Aim of this series: the share of N replaced by As giving BN (zinc blende) an entropy at 298 K of 16 J/(K·mol of atoms) within 1 J/(K·mol of atoms), found from runs with PBEsol in VASP 6.6.1. Runs were possible only at 0, 25, 50, 75 and 100 %.

First run at 0 %: 3 J/(K·mol of atoms). The result of the first run, made at an end of the range of settings, was too low. That left only the settings on one side. 25 % was tried next and gave 8 J/(K·mol of atoms). Fitting a straight line to the last two runs gave about 65 %. The closest setting on hand, 75 %, was run next and gave 13 J/(K·mol of atoms). Right direction, too short a step. Continued to 100 %: 16 J/(K·mol of atoms). The result lay within the tolerance, so the search stopped there.